The question addressed here is at which biaxial strain in the (001) plane the volume per atom of CdCu2SnSe4 (I-42m) comes to 24.68 Å³ within 0.01 Å³. Calculations with PET-MAD-S 1.6 in UPET provide the answer. Calculations are available only at the settings -0.5, 0, +0.5 and +1 %.

The first run, at 0 %, gives 24.59 Å³. The value obtained so far is too low. Since stretching a crystal usually gives it more volume, the next run uses +0.5 %, which gives 24.68 Å³. This is within the tolerance, and the search ends after two runs.